One candidate at a time, PBE runs in CP2K look for a crystal among 13 crystals of space group I-42d with a minimum direct gap of 1.277 eV, within 0.070 eV.

The mean nearest-neighbour distance of every candidate is known from earlier calculations and listed below.

| candidate | mean nearest-neighbour distance (Å) |
|---|---|
| CdSnP2 | 2.57 |
| MnCdS2 | 2.44 |
| SiSnC2 | 1.98 |
| SnO2 | 1.98 |
| MgHfAs2 | 2.62 |
| HfSe2 | 2.53 |
| LiBS2 | 2.07 |
| GeO2 | 1.77 |
| AlAgTe2 | 2.70 |
| MnCdTe2 | 2.77 |
| SnSe2 | 2.59 |
| GeSe2 | 2.41 |
| ZrSe2 | 2.55 |

The choice is guided by earlier results for crystals of space group I-42d: a larger mean nearest-neighbour distance has mostly come with a smaller minimum direct gap. First candidate: AlAgTe2, with a minimum direct gap of 0.941 eV. The result is too low. Next comes SnSe2, whose mean nearest-neighbour distance is smaller (2.59 Å). It gives 1.276 eV. With this result the search has found its crystal, after two runs.